We want to know at which share of Hf replaced by Zr the lattice parameter c of HfO2 (Pca2_1) comes to 5.0651 Å, allowing 0.0020 Å either way. PBEsol calculations in SIESTA will tell us. The settings you can choose from are 0, 25, 50, 75 and 100 %, and nothing in between can be run.

We start at 50 % and get 5.0590 Å.

The value lies below the target, and one run alone does not show the direction. So we also calculate at 100 % and get 5.0821 Å.

With the target bracketed by 50 % and 100 %, the next setting is 75 %. It gives 5.0704 Å.

So 50 % and 75 % bracket the target of 5.0651 Å, yet neither result is close enough. The nearer one is 75 %, giving 5.0704 Å. If we draw a straight line between the two results, it reaches the target at roughly 63 %.

Here are all of these runs together, in the order we carried them out.

```
share replaced (%)   c (Å)
50                  5.0590
100                 5.0821
75                  5.0704
```